# Selecting from crystals of space group C2/m that contain tellurium by target shear modulus

This brief searches 8 crystals of space group C2/m that contain tellurium for a shear modulus of 16.7 GPa within 0.2 GPa. Candidates are calculated one by one with PBE+D3(BJ) in the unnamed plane-wave code. Earlier calculations give the following volume per atom for each candidate.

<table>
<tr><th>candidate</th><th>volume per atom (Å³)</th></tr>
<tr><td>Bi2Sb2Te3S3</td><td>28.929</td></tr>
<tr><td>InTe</td><td>30.532</td></tr>
<tr><td>As2Te3</td><td>27.452</td></tr>
<tr><td>Sb2As2Te3S3</td><td>25.523</td></tr>
<tr><td>HfPt3Te8</td><td>25.882</td></tr>
<tr><td>ZrHf2Te2S4</td><td>24.981</td></tr>
<tr><td>Sc2Sb2Te3S3</td><td>26.017</td></tr>
<tr><td>Sb4Te3S3</td><td>28.281</td></tr>
</table>

Earlier results for crystals of space group C2/m that contain tellurium show that those with a larger volume per atom mostly have a lower shear modulus, which guides the choice.

First comes Sb2As2Te3S3. Its shear modulus is 25.9 GPa. Too high, so the search moves to a larger volume per atom and takes InTe, with 30.532 Å³. The result is 16.8 GPa. This crystal is the one sought, and the search ends.